# Which strain along [111] under uniaxial stress brings the mean nearest-neighbour distance of SrTi2PbO6 (Fm-3m) to a set value?

You vary the strain along [111] under uniaxial stress for SrTi2PbO6 (Fm-3m) until its mean nearest-neighbour distance comes to 2.1424 Å within 0.0004 Å. The calculations run in VASP with PBE. Only the settings -1.5, -0.75, 0, +0.75 and +1.5 % are available for runs.

Run one uses 0 % and returns 2.1416 Å.

The current value is too low. From physics we know that stretching a crystal usually moves its atoms apart, so +0.75 % is the sensible next choice. It yields 2.1425 Å. This lies within the tolerance, so the search stops.